# Matching a required volume per atom across crystals that contain platinum

To determine which of 9 crystals that contain platinum has a volume per atom of 15.558 Å³ (tolerance 0.100 Å³), successive PET-OMat-S calculations were performed in UPET, one candidate at a time.

For each candidate the mean atomic mass is already available, and the values are listed below.

\begin{tabular}{lr}
\hline
candidate & mean atomic mass (u) \\
\hline
InPt3 (Cu3Au type) & 175.0 \\
Ta2PtWSi3Ge (Pm) & 112.2 \\
V4Pd5Pt3 (C2) & 110.1 \\
MnNi3Pt4 (P4mm) & 126.4 \\
Mn3PtIrMo3 (Pm) & 105.0 \\
FeCoPt2 (Pmmm) & 126.2 \\
CuPt4Ir (I422) & 172.7 \\
Mn5Co4Pt (P4/mmm) & 70.6 \\
PdPtSi (P4/nmm) & 109.9 \\
\hline
\end{tabular}

Earlier data for crystals that contain platinum suggest that the mean atomic mass and the volume per atom vary together: where the mean atomic mass is higher, the volume per atom is mostly larger as well. The choice of candidates followed this pattern.

MnNi3Pt4 was calculated first, with a volume per atom of 13.666 Å³. Since the value was too low, CuPt4Ir was calculated next, its mean atomic mass of 172.7 u being higher. The result was 15.566 Å³. As the value lies within the tolerance, this is the crystal sought, found after two runs.